Selecting a crystal from crystals that contain bismuth by its formation energy

This section asks which of 12 crystals that contain bismuth reaches a formation energy of −1.910 eV/atom, to within 0.080 eV/atom. Candidates are calculated one by one with r2SCAN in VASP. The mean nearest-neighbour distance of each candidate is known from earlier calculations. The following table lists these values.

| candidate | mean nearest-neighbour distance (Å) |
|---|---|
| TiFeBi2O6 (Amm2) | 1.93 |
| TaPb2BiO6 (R-3) | 2.15 |
| PdBi (Cmc2_1) | 2.87 |
| Ca2RuBiO6 (Fm-3m) | 2.16 |
| LiSn2BiO6 (R3) | 2.09 |
| In4BiSbP2 (Pm) | 2.67 |
| NaTi2BiO6 (R3) | 1.97 |
| Ca4BiAs (I4mm) | 3.10 |
| Ba6GaBiO2 (P4/mmm) | 2.94 |
| GaPbBiTe4 (I-4m2) | 2.91 |
| RbV2BiO6 (I-42m) | 2.07 |
| BaAl2Pb3Bi2O12 (I4mm) | 2.12 |

Earlier results for crystals that contain bismuth show that those with a larger mean nearest-neighbour distance mostly have a higher formation energy. This guides the choice of candidates.

The first candidate, NaTi2BiO6, gives −2.685 eV/atom.

Since the result is too low, TaPb2BiO6 is chosen next for its larger mean nearest-neighbour distance of 2.15 Å. It yields −1.927 eV/atom.

This crystal is therefore the one that was sought.